This search asks which of 10 crystals of space group P3m1 reaches a minimum direct gap of 1.9 eV, within 0.1 eV. We use LAK in VASP and calculate one candidate at a time. The structures themselves come from an earlier relaxation with LDA, not from the method used for the properties.

The mean atomic mass is already known for every candidate and is listed in the table below.

| candidate | mean atomic mass (u) |
|---|---|
| CaZrO3 | 36 |
| Zn5CdTe3S3 | 77 |
| Zn5HgTe6 | 108 |
| GaAlN2 | 31 |
| AlIn5As6 | 88 |
| Zn5HgS6 | 60 |
| Zn5HgSe6 | 83 |
| Ga7InSb8 | 99 |
| MgZn3O4 | 36 |
| Al3In3Sb5P | 89 |

Our choice was guided by earlier results for crystals of space group P3m1, which show that those with a higher mean atomic mass mostly have a smaller minimum direct gap.

First we calculate Ga7InSb8, which gives 0.3 eV.

That lies below the target, so we move to Zn5HgS6, which has a lower mean atomic mass of 60 u. The calculation gives 1.9 eV.

This is the crystal we were looking for, so the search ends here after two runs.